Using PET-OMAD-S+D3(BJ) in UPET, the elastic constant C33 is calculated candidate by candidate until one of the 14 crystals that contain zinc comes within 10.0 GPa of 322.0 GPa.

For each candidate, the volume per atom is already known from earlier calculations:

```
candidate    structure  volume per atom (Å³)
Zn5Te2Se2S         R3m                 23.11
ZnSiN2            R-3m                  8.33
MgZnSe2            R3m                 23.43
MgZn5Te3Se3       P3m1                 24.98
Zn4SeS3           P3m1                 19.40
Zn2SiGeP4          I-4                 18.67
Zn2NCl            P3m1                 15.70
MgZn2SeS2        I-4m2                 20.71
Zn2SiGeSb4         I-4                 26.58
Zn6TeSe3S2        P3m1                 21.47
ZnGeN2             R3m                 11.27
ZnCdSe2           P3m1                 24.37
MgZn5Te3S3        P3m1                 23.26
MgZnSe2         P6_3mc                 23.42
```

For crystals that contain zinc, earlier results suggest that the elastic constant C33 is mostly lower where the volume per atom is larger. Candidates are chosen with this in mind. Starting with Zn5Te2Se2S, the calculation gives 115.3 GPa. The result falls short of the target. Moving to a smaller volume per atom, the next candidate is Zn2NCl (15.70 Å³), which gives 68.3 GPa. The result for Zn2NCl moved away from the target, against the rule of thumb, so volume per atom is not all that counts. The search goes on. With the result too low, ZnSiN2 follows, having a smaller volume per atom of 8.33 Å³. It gives 551.7 GPa. A linear estimate from the last two results gives a volume per atom of about 11.83 Å³. With 11.27 Å³, ZnGeN2 is the closest of the remaining crystals, and it yields 322.7 GPa. That makes it the crystal sought, and the search stops after four runs.